Using GPAW with PBE, we change the biaxial strain in the (001) plane for YNiBi (half-Heusler) until its in-plane stress lies within 0.700 GPa of -4.872 GPa. Runs can be done only at -3, -1.5, +1.5 and +3 %.

Starting point: +1.5 %, giving 2.584 GPa. So far the result is too high, and more stretching needs more tensile stress. The search therefore moves to -3 % and obtains -6.416 GPa. Since the runs at -3 % and +1.5 % bracket the target, we try -1.5 % in between and get -2.980 GPa. No setting reaches the target -4.872 GPa within the tolerance. The target lies between the results for the neighbouring settings -3 % and -1.5 %, and the closer one is -3 % with -6.416 GPa. Linear interpolation puts the target at about -2.3 %.